Among 10 crystals that contain nitrogen, one with a band gap of 1.16 eV within 0.07 eV is searched for. Each candidate is calculated in turn with HSEsol using the unnamed plane-wave code. Prior to these calculations, the structures had been relaxed with r2SCAN.

The candidates are listed with their known mean atomic mass.

```
candidate            mean atomic mass (u)
ScAlN2 (Cm)                         24.99
YSc8Ga2InN12 (C2/m)                 36.29
ZrHfTiN3 (P3m1)                     59.93
H4NF (P6_3mc)                        6.17
LaCN (C2/m)                         54.98
ZrV3N4 (I4/mmm)                     37.51
Al2B4PN5 (P3m1)                     16.52
Y3Sc4N7 (R3m)                       38.90
ZrHfRuN3 (P3m1)                     68.80
Sc2InN3 (P4/mmm)                    41.13
```

Among crystals that contain nitrogen, a higher mean atomic mass has mostly been found together with a smaller band gap in earlier calculations, and the search is guided accordingly.

1. The search starts with ZrV3N4, for which 0.00 eV is obtained.
2. The result is too low. ScAlN2, whose mean atomic mass is lower at 24.99 u, follows and gives 1.86 eV.
3. A linear estimate from the last two results places the target near a mean atomic mass of 29.70 u. The closest remaining candidate, YSc8Ga2InN12 at 36.29 u, yields 1.43 eV.

No crystal meeting the target of 1.16 eV was found. The results and the search rule place the required mean atomic mass in the interval from 36.29 u to 37.51 u, and this interval is not reached by any candidate not yet computed. The result closest to it was that of YSc8Ga2InN12, with 1.43 eV.